At which pressure does SrTi2PbO6 (P4/mmm) reach a lattice parameter a of 5.5221 Å, within 0.0080 Å? We answer this with revTPSS calculations in VASP. Any run has to use one of 0, 5, 10 and 20 GPa.

A first run at 0 GPa returns 5.5700 Å.

So far the result is too high. Given that pressure usually shortens the lattice parameters, 5 GPa is the natural next step, and it gives 5.5221 Å. That is close enough to the target of 5.5221 Å, and the search stops here.